# Mean nearest-neighbour distance of MgZn2Cd2S5 (R3m) as a function of pressure, and where it meets the target

The question here is at which pressure the mean nearest-neighbour distance of MgZn2Cd2S5 (R3m) reaches 2.3597 Å, within 0.0030 Å. I answered it with PET-OMat-S calculations in UPET. Keep in mind that we can run it at 0, 2, 4 and 6 GPa, and at no other setting.

At 0 GPa, the first calculation gave 2.4235 Å. The value so far is too high. Since pressure usually brings the atoms closer together, the next setting belongs on the side that corrects this, so I tried 4 GPa, which gives 2.3774 Å. A straight line through the last two runs reaches the target at about 5.5 GPa. The nearest setting available is 6 GPa, which gave 2.3583 Å. This result is close enough to 2.3597 Å, so no further runs are needed. The search took three runs in total.